To identify a crystal with a lattice parameter a of 4.597 Å (tolerance 0.050 Å) among 12 crystals with the wurtzite structure, candidates were calculated sequentially with PET-MAD-S 1.6+D3(BJ) in UPET.

The mean atomic mass of each candidate is already known and is listed below.

<table>
<tr><th>candidate</th><th>mean atomic mass (u)</th></tr>
<tr><td>CuCl</td><td>49.5</td></tr>
<tr><td>SiSn</td><td>73.4</td></tr>
<tr><td>MgSe</td><td>51.6</td></tr>
<tr><td>AuCl</td><td>116.2</td></tr>
<tr><td>BeSe</td><td>44.0</td></tr>
<tr><td>ZnTe</td><td>96.5</td></tr>
<tr><td>GaN</td><td>41.9</td></tr>
<tr><td>AlN</td><td>20.5</td></tr>
<tr><td>InN</td><td>64.4</td></tr>
<tr><td>BN</td><td>12.4</td></tr>
<tr><td>BP</td><td>20.9</td></tr>
<tr><td>CdTe</td><td>120.0</td></tr>
</table>

Among crystals with the wurtzite structure, a higher mean atomic mass has mostly been found together with a larger lattice parameter a in earlier results. This trend is used to select candidates.

First run: BeSe, with a lattice parameter a of 3.623 Å. Since the value is below the target, ZnTe is chosen next for its higher mean atomic mass of 96.5 u. It yields 4.280 Å. The result falls short of the target. The next candidate has a higher mean atomic mass: AuCl (116.2 u), which gives 3.430 Å. The result for AuCl does not follow the trend in mean atomic mass. The search is continued with this in mind. Since the value is below the target, CdTe is chosen next for its higher mean atomic mass of 120.0 u. It yields 4.598 Å. The crystal therefore matches the target, and no further candidates are needed.